### Matching a chosen volume per atom within crystals of three elements

Of 13 crystals of three elements, one is sought whose volume per atom is 32.3 Å³, within 0.7 Å³. Runs use SevenNet-0 in SevenNet, one candidate after another.

Below are the candidates and their already known mean atomic mass.

```
candidate  structure  mean atomic mass (u)
Nb3O7F          Cmmm                    37
Hg5TeSe4       I-4m2                   145
AlGaO3          Imma                    29
Nb6GePb        P-6m2                   105
VAlO4        P-42_1m                    24
LaNi2Si         R-3m                    71
HfTa3C4        Pm-3m                    96
Al2SeS        Pmn2_1                    41
MnCoNi6       P4/mmm                    58
ZrHf3N2         Amm2                   109
AlIn4As5         I-4                    86
Ce2InO2       I4/mmm                    85
Si7GeC8           Cm                    23
```

Earlier results for crystals of three elements show that those with a higher mean atomic mass mostly have a larger volume per atom. This guides the choice here, though the rule is drawn from crystals of three elements only. The search starts with AlIn4As5, whose volume per atom comes out at 28.3 Å³. Too low. The next candidate should have a higher mean atomic mass, so Nb6GePb (105 u) is tried. It gives 18.5 Å³. For Nb6GePb, the result moved away from the target rather than towards it. Mean atomic mass is therefore not the whole story. The search continues. Since the value is too low, Hg5TeSe4 is chosen for its higher mean atomic mass of 145 u. Its result is 32.0 Å³. The crystal matches the target of 32.3 Å³, so no further crystals need checking.